## Locating the biaxial strain in the (001) plane at which MgCd2HgS4 (I-42m) attains a given strain normal to the plane

At which biaxial strain in the (001) plane does the strain normal to the plane of MgCd2HgS4 (I-42m) come to -0.7 %, within 0.1 %? This was determined from PBEsol calculations performed in Quantum ESPRESSO. Runs are available at -1, -0.5, +0.5 and +1 % and at no other settings.

We began at -1 %, which yielded 1.4 %. The next setting, -0.5 %, was selected on physical grounds: the value so far was too high, and a crystal that is stretched in a plane usually gets thinner across it. This run gave 0.7 %. The last two results, joined by a straight line, point to about +0.50 %. A calculation at the nearest available setting, +0.5 %, gave -0.7 %. The result is within the tolerance, and no further runs were needed. In total the search took three runs.